We sought, among 11 crystals that contain silicon, one with a density of 3.247 g/cm³, within 0.100 g/cm³. The density was calculated for one candidate at a time, using PBE in VASP 6.6.1. Known values of the mean atomic mass for all candidates are given in the following table.

| candidate | structure | mean atomic mass (u) |
|---|---|---|
| Si2SnB3 | Imm2 | 35 |
| Si5P13 | P1 | 30 |
| KSi2 | Pcc2 | 32 |
| Si3SnO8 | Cmmm | 28 |
| SiB | rock salt | 19 |
| In2SiS | Pbam | 72 |
| SiSbTe2 | P-3m1 | 101 |
| Si4N | Pm-3m | 25 |
| Mo3Si | Cu3Au type | 79 |
| ScSi4O | F-43m | 29 |
| Si3SnSe4 | Pm-3m | 65 |

Earlier results for crystals that contain silicon show that those with a higher mean atomic mass mostly have a higher density, and this trend guided the choice of candidates. The first candidate, Si2SnB3, gives a density of 3.899 g/cm³. Next, Si4N was chosen for its lower mean atomic mass of 25 u, since the previous value was too high. It yields 3.184 g/cm³. The search among crystals stopped here, with the sought crystal identified after two runs.